## Finding the biaxial strain in the (001) plane that gives AlGa5As6 (Cm) its wanted mean nearest-neighbour distance

Calculations with PBE in GPAW 26.7.0 tell us at which biaxial strain in the (001) plane the mean nearest-neighbour distance of AlGa5As6 (Cm) equals 2.480 Å within 0.001 Å. The available runs use -1.5, -0.75, 0, +0.75 and +1.5 %, and nothing lies in between.

A first run at −1.5 % returns 2.468 Å. So far the value is too low. We know that stretching a crystal usually moves its atoms apart. This points to 0 % as the next setting, and it yields 2.491 Å. A straight line through the last two runs reaches the target at about −0.72 %. The nearest available setting is −0.75 %, and it gives 2.480 Å. This meets the target of 2.480 Å within the tolerance, after three runs in total.